Which of these 11 crystals of four elements has an effective hole mass of 1.005 mₑ, within 0.040 mₑ? We find out by calculating one candidate after another with PBE in GPAW. Here is the minimum direct gap of each candidate, known from earlier calculations:

```
candidate	structure	minimum direct gap (eV)
MgPbTeSe	R3m	0.925
HfAl2GeO6	P4/mmm	2.430
Sr2ZrTiO6	Fm-3m	2.426
K2Zn3P2I2	Ima2	2.416
LaLu2YO6	Pm	3.543
AlGa3AsP3	Cm	1.331
Ba3MgP2O	P4/mmm	0.648
NaSn2BiO6	P4mm	1.761
Mg8TeSe3S4	P3m1	1.307
AlGa2SbAs2	Cm	0.353
Mg2Cd2TeSe3	P3m1	0.929
```

In earlier results for crystals of four elements, minimum direct gap and effective hole mass mostly rise together: a larger minimum direct gap, a larger effective hole mass. That tells us where to look.

We start with AlGa2SbAs2, which gives 0.072 mₑ.

The value falls short. A larger minimum direct gap should help, so NaSn2BiO6, at 1.761 eV. It gives 1.021 mₑ.

So this is the crystal we were looking for.